# Locating the share of Si replaced by Nb at which SiO2 (P4_12_12) reached the desired lattice parameter a

The search concerned SiO2 (P4_12_12): at which share of Si replaced by Nb would its lattice parameter a be 5.0992 Å, within 0.0070 Å? It was carried out with r2SCAN in the unnamed plane-wave code. Calculations could be performed at 0, 6.25, 12.5 and 25 %, and at these settings alone.

Starting at 6.25 %, the calculation gave 5.0642 Å.

The value was too low. Since one run alone did not indicate the direction, a second one followed at 12.5 %, giving 5.1012 Å.

With this value inside the tolerance, the search was complete after two runs.